### Screening crystals of space group P3m1 for a target estimated Vickers hardness

This search looks among 9 crystals of space group P3m1 for one with an estimated Vickers hardness of 7.03 GPa, within 0.10 GPa. Candidates are calculated one by one with PBE+D3(BJ) in CP2K. The bulk modulus of every candidate is known from earlier calculations. We list them below.

| candidate | bulk modulus (GPa) |
|---|---|
| In3AsP2 | 60.8 |
| InAlSb2 | 47.1 |
| Al3AsP2 | 82.0 |
| Al3As2P | 77.1 |
| AlInSbAs | 53.5 |
| Al2GaSb2As | 56.3 |
| AlIn2As3 | 58.8 |
| Al2SbAs | 60.5 |
| AlInSbP | 57.8 |

We choose candidates using a trend in earlier results for crystals of space group P3m1. In these, the estimated Vickers hardness is mostly higher when the bulk modulus is higher. First, In3AsP2 is calculated. The result is 4.37 GPa. The result is below the target. The next choice is Al3AsP2, with a higher bulk modulus of 82.0 GPa. It gives 7.01 GPa. The value fits the target within the tolerance. The search ends after two runs.